A value of the biaxial strain in the (100) plane is looked for at which the onset of strong absorption of BeO (P4_2/mnm) lies within 0.02 eV of 9.46 eV. The calculations are done in VASP with HSE06. It should be kept in mind that runs are possible at 0, +1, +2 and +3 % and at no other settings.

First, the calculation is run at 0 %, giving 9.86 eV.
The search was started at an extreme setting, and the result came out too high. Only one direction is left open. With +1 %, the next run yields 9.74 eV.
The next setting is found with a straight line through the last two runs, which meets the target at about +3.3 %. At +3 %, the nearest setting available, a value of 9.46 eV is obtained.
This is within the tolerance, so the search is complete.